At which pressure does the lattice parameter c of CuSbS2 (R3m) come to 21.8396 Å, within 0.0300 Å? We answer this with PBEsol calculations in VASP. Calculations can be run at 0, 2, 4 and 8 GPa and at no other settings.

We start at 0 GPa and obtain 21.5829 Å. Since the first run, at an extreme setting, came out too low, settings on only one side are left. Next: 2 GPa, giving 21.8485 Å. That lies within tolerance of the target of 21.8396 Å. The search ends after two runs. Between the runs, linear interpolation places exactly 21.8396 Å at about 1.93 GPa.